Which of 12 crystals that contain calcium has an effective hole mass of 2.99 mₑ, within 0.08 mₑ? We calculate the effective hole mass for one candidate at a time with rSCAN in VASP 6.6.1. We used crystal structures relaxed earlier with r2SCAN. For reference, the following table lists the band gap of each candidate, taken from earlier calculations.

```
candidate,band gap (eV)
CaBe6CdS8 (P-42m),3.398
Ca4Bi2O (I4/mmm),1.111
Ca3ZnF8 (Pm-3m),5.816
SrCaPCl (P4/mmm),0.411
Ca4Sb2O (I4/mmm),1.225
CaCdHg6S8 (P-42m),0.536
Ca8BiSb3O2 (Amm2),1.201
Ca3PbF8 (Pm-3m),5.469
Ca4BiSbO (Cmcm),1.158
CaZn6CdS8 (P-42m),2.438
Ca8Bi3SbO2 (Amm2),1.149
CaZn3F8 (Pm-3m),4.556
```

For crystals that contain calcium, a larger band gap has mostly gone along with a larger effective hole mass in earlier results. That trend guides which candidate to try.

Starting with Ca4BiSbO, the calculation gives 0.25 mₑ. The last result is too low, which points to a crystal with a larger band gap. For Ca3ZnF8, with 5.816 eV, we get 3.00 mₑ. The result of 3.00 mₑ for Ca3ZnF8 is close enough to 2.99 mₑ, so we stop here after two runs.